# Setting the biaxial strain in the (0001) plane to obtain a target density for Al2Ga3SbAs4 (R3m)

The task is to find the biaxial strain in the (0001) plane at which Al2Ga3SbAs4 (R3m) has a density of 4.661 g/cm³, to within 0.010 g/cm³, using calculations with PET-MAD-S 1.6 in UPET 0.3.1. Keep in mind that runs are available only at -1.6, -0.8, 0, +0.8 and +1.6 %, so the answer has to be one of these values.

At 0 %, where we start, the calculation gives 4.713 g/cm³. Since the value is too high and stretching a crystal usually lowers its density, there is no need to test settings on the other side. The next run, at +0.8 %, produces 4.657 g/cm³. This meets the target of 4.661 g/cm³ within the tolerance, and the search is complete.